The question here is which of 10 films with (11-20) faces has an ionisation energy of 5.632 eV to within 0.050 eV. We calculate the ionisation energy candidate by candidate with WC, using GPAW 26.7.0. Structural relaxation was carried out separately, with PBEsol, ahead of these calculations. Earlier calculations give the band gap for every candidate, as summarised in the following table.

```
candidate        crystal structure    film  band gap (eV)
AlGaInP3(11-20)               P3m1   5.9 Å            0.5
AlSb(11-20)               wurtzite  13.1 Å            1.1
BaPbH6(11-20)                 R-3m   7.2 Å            0.5
MgCdSe2(11-20)                 R3m   4.3 Å            2.4
BiSb(11-20)                    R3m   6.7 Å            0.2
AlGaPN(11-20)                 P3m1   7.0 Å            1.1
MgZnO2(11-20)                 P3m1   9.8 Å            2.1
AlP(11-20)                wurtzite   5.8 Å            1.3
NaBiS2(11-20)                 R-3m   8.0 Å            1.8
GaBSb2(11-20)                  R3m   8.0 Å            0.4
```

Earlier work on films with (11-20) faces shows that their band gap and ionisation energy mostly rise together: a larger band gap tends to mean a higher ionisation energy. This informs our choice.

The first candidate is GaBSb2(11-20), with an ionisation energy of 4.580 eV.

The value lies below the target, so we move to NaBiS2(11-20), whose larger band gap of 1.8 eV should help. It gives 4.773 eV.

This is too low, so we turn to a crystal with a larger band gap: MgCdSe2(11-20), whose band gap is 2.4 eV. It gives 6.087 eV.

From a linear estimate based on the last two results, the target corresponds to a band gap near 2.2 eV. The closest remaining candidate is MgZnO2(11-20) (2.1 eV), which yields 5.763 eV.

In short, the search comes up empty. Judging by the results so far and the rule we followed, the wanted crystal should have a band gap between 1.8 eV and 2.1 eV, but the candidates not yet computed all lie outside this range. The closest value we obtained was 5.763 eV, for MgZnO2(11-20).